## Search among films that contain oxygen for a target work function

Among 10 films that contain oxygen, the search looks for a work function of 3.3 eV, allowing 0.1 eV. Each candidate is calculated separately with r2SCAN in the unnamed plane-wave code. Previous calculations provide the following mean nearest-neighbour distance for the candidates.

```
candidate          crystal structure                     film  mean nearest-neighbour distance (Å)
MgZnO2(100)                     Cmmm                   11.6 Å                                1.912
HfNbO4(001)                   I4_1/a                   10.4 Å                                1.982
Ba2PdO3(100)                    Immm                    5.8 Å                                2.174
Sr2Ca2Bi2O(100)                 Imm2                    7.2 Å                                2.711
Ta2NbO6(10-10)                 P-3m1                    9.4 Å                                1.984
Cr2CuAg3O4(10-10)                  –  10 Å, Cu at the surface                                2.013
LaInO(100)                    P4/nmm                    6.1 Å                                2.541
Y2BiO2(101)                   I4/mmm                    7.4 Å                                2.382
ZrTi2O(100)                     Cmmm                    7.0 Å                                2.138
VO2(101)                    P4_2/mnm                    7.2 Å                                1.754
```

For films that contain oxygen, earlier results link a larger mean nearest-neighbour distance to a smaller work function in most cases. Candidates are chosen with this in mind.

The first candidate is MgZnO2(100). Its work function comes out as 6.0 eV. The result exceeds the target. Next comes Sr2Ca2Bi2O(100), whose mean nearest-neighbour distance is larger at 2.711 Å. Result: 3.3 eV. With this result inside the tolerance, the crystal is identified and the search is complete after two runs.